We look among 11 crystals that contain silicon for one whose minimum direct gap is 6.36 eV, to within 0.20 eV. Each candidate is calculated separately with revPBE in SIESTA. The crystal structures were relaxed beforehand with PBEsol, a different method from the one used here.

The table lists the known mean atomic mass of each candidate.

```
candidate	mean atomic mass (u)
Sc2SiGeO7 (Cm)	27.51
Si2As2O (Cmc2_1)	44.40
SiO2 (P4_12_12)	20.03
Si5GeN8 (I-4)	23.22
Si2N2O (Cmc2_1)	20.04
Si2P2O (Cmc2_1)	26.82
Hf3SiO8 (Cmmm)	57.63
ZrSi4GeN8 (F-43m)	27.73
Y2SiGeO7 (Cm)	35.50
HfSiO4 (P4/nbm)	45.10
HfSi4GeN8 (F-43m)	33.97
```

Among crystals that contain silicon, a higher mean atomic mass has mostly gone with a smaller minimum direct gap in earlier results, so the search uses that.

1. Si2P2O first. Its minimum direct gap is 1.61 eV.
2. Too low. So next a crystal with a lower mean atomic mass: SiO2, whose mean atomic mass is 20.03 u. It gives 6.24 eV.

This is the crystal that was sought, with a value matching 6.36 eV.